The question was what strain along [100] under uniaxial stress brings the mean nearest-neighbour distance of BaTiO3 (Amm2) to 2.053 Å, give or take 0.001 Å. I searched for the answer with PET-MAD-S 1.6 in UPET 0.3.1. Any run I do has to be at one of -2.4, -1.6, -0.8 and 0 %, as no other settings are possible.

My first run, at 0 %, gave 2.062 Å. The last result was too high, and since stretching a crystal usually moves its atoms apart, -0.8 % was the sensible next setting. That run gave 2.058 Å. Following a straight line through the last two results, I expected the target near -1.80 %. So I tried -1.6 %, the nearest setting, and got 2.053 Å. This meets the target of 2.053 Å within the tolerance, and I ended the search after three runs.